This search looks for the shear strain between [010] and [001] that gives BaSrZr2O6 (Amm2) a band gap of 3.384 eV ± 0.006 eV. The runs are made with optB86b-vdW in VASP. Before these calculations, all crystal structures had been relaxed with PBEsol. Results can be obtained at 0, +1.5, +3 and +4.5 % only.

The first run, at 0 %, gives 3.319 eV.
The first run used an end setting. Its result is too low. So the remaining candidates all lie on one side. The run at +3 % comes next. It yields 3.381 eV.
This matches the target of 3.384 eV within the tolerance. The search stops here.